Calculations at the PET-OMat-S level with UPET 0.3.1 were used to find the biaxial strain in the (10-10) plane for which the density of Sc2AlN3 (P-3m1) equals 4.13 g/cm³ to within 0.01 g/cm³. No runs are possible at settings other than 0, +1, +2 and +3 %.

The first calculation, performed at 0 %, yielded 4.19 g/cm³.

The value obtained so far was too high. Since stretching a crystal usually lowers its density, the search moved to +1 %, which gave 4.13 g/cm³.

This result agrees with the target within the tolerance, so that no further runs were required.